For Mg2Zn3S5 (R3m), the biaxial strain in the (0001) plane is changed until the volume per atom is 19.7 Å³, within 0.1 Å³. All runs are done with PET-MAD-S 1.6+D3(BJ) in UPET. Only the values -3, -1.5, 0, +1.5 and +3 % can be sampled in the calculations.

The first run, at 0 %, gives 20.5 Å³. The last value was too high. It is known that stretching a crystal usually gives it more volume. This points to -3 % as the next setting. The run gave 19.6 Å³. This result lies close enough to the target of 19.7 Å³. The search stops after two runs. By interpolation, the value would be exactly 19.7 Å³ at about -2.67 %.